A crystal with an ionisation energy of 6.5 eV within 0.1 eV is sought among 11 films with (100) faces. The calculations, performed one candidate at a time, employ PBE in VASP. Previously calculated values of the band gap are available for all candidates and are reported in the table that follows.

```
candidate        crystal structure                     film  band gap (eV)
CdHg4S5(100)                 I-4m2                    6.4 Å          0.902
ScGaO3(100)                   Pnma                    5.4 Å          2.393
Ga5Sb2As2P(100)               Imm2                    4.2 Å          1.294
Al4GaAs5(100)                 Imm2                    6.1 Å          0.344
Al3InO6(100)                     –  12 Å, In at the surface          3.053
SiO2(100)                   rutile                   10.6 Å          4.553
Mg4ZnS5(100)                  C2/m                   15.9 Å          1.287
Lu2Si3N4O3(100)            P-42_1m                    3.8 Å          2.405
LiLaTiO4(100)               P4/nmm                    5.6 Å          1.869
AlIn2Sb3(100)                I-4m2                    9.2 Å          0.768
InHO2(100)                  Pmn2_1                   13.3 Å          1.517
```

For films with (100) faces, prior data suggest that the band gap and the ionisation energy rise together: a larger band gap mostly coincides with a higher ionisation energy. This relation is used to guide the search.

Calculation of the ionisation energy of LiLaTiO4(100), the first candidate, gives 4.6 eV. The value lies below the target. The next candidate, SiO2(100), has a larger band gap of 4.553 eV and gives 8.6 eV. A linear estimate places the target at a band gap of about 3.144 eV. Among the candidates still available, Al3InO6(100) (3.053 eV) lies nearest and returns 6.5 eV. Al3InO6(100) meets the target with 6.5 eV, after three runs.